We searched for the biaxial strain in the (001) plane that brings the mean nearest-neighbour distance of Mn2Sb (P4/nmm) to 2.674 Å within 0.001 Å, calculating each setting with SevenNet-l3i5 in SevenNet 0.13.0. Calculations are available only at -2.4, -1.6, -0.8 and 0 %, so the answer is limited to these settings.

We started at −0.8 %, which gives 2.679 Å. It is known that stretching a crystal usually moves its atoms apart. As the value so far is too high, the search turned to −1.6 %, where the result was 2.674 Å. This lies within the tolerance around the target of 2.674 Å, so the search ends after two runs.